We search 10 crystals of space group Im-3m for one whose density equals 3.11 g/cm³ within 0.20 g/cm³. Each candidate in turn gets a calculation with PBEsol in VASP. For every candidate, we already know the mean atomic mass, listed here:

```
candidate  mean atomic mass (u)
Ga7Pd3                       81
ZrCu4Pd3                     83
Au4Pt                       197
In7Pd3                      112
Al7Pd3                       51
YAl3F12                      25
Y4CdHg3                     134
TiMo7                        90
Ti4Fe3Re                     68
Ga7Pt3                      107
```

Earlier results for crystals of space group Im-3m show that those with a higher mean atomic mass mostly have a higher density, and this guides the choice of the next candidate.

The search starts with Ga7Pt3, whose density comes out as 10.59 g/cm³.

This is too high, so the next candidate has a lower mean atomic mass: Al7Pd3, with 51 u. It gives 5.12 g/cm³.

A straight line through the last two results puts the target at a mean atomic mass of about 30 u. Among the crystals left, YAl3F12 comes nearest with 25 u, and it gives 2.98 g/cm³.

So the search ends here, with the crystal it looks for.